In this example we search for a value of the pressure. At that value, the mean nearest-neighbour distance of BaTiO3 (cubic perovskite) should be 2.1756 Å, give or take 0.0010 Å. We use PBE in VASP for every run. Only the following settings can be chosen for a run: 0, 2, 4 and 6 GPa.

First we try 0 GPa. We obtain 2.1836 Å. The current value is too high. Here the physics helps, since pressure usually brings the atoms closer together. The next setting is therefore 4 GPa. It gives 2.1666 Å.

The last two runs define a straight line. That line hits the target near 1.9 GPa. We run at 2 GPa, the nearest setting, and obtain 2.1749 Å. We have hit the target within the tolerance. The search is over.